For CdPb3Te2Se2 (R-3m), we look for the share of Se replaced by S that brings the mean nearest-neighbour distance to 3.0104 Å, allowing a tolerance of 0.0010 Å. Each run is a calculation with r2SCAN in VASP. We should keep in mind that runs can only be made at the following settings: 0, 33.3, 50, 83.3 and 100 %.

A first run at 50 % yields 3.0258 Å. The value is above the target. With a single point the direction is not yet known, so a second run follows at 0 %. It gives 3.0730 Å. That moved away from the target. The next run is on the other side, at 83.3 %, and gives 3.0126 Å. The last step went the right way but not far enough, so we go on to 100 %. This gives 3.0099 Å. That lies within the tolerance of the target, so the search ends here.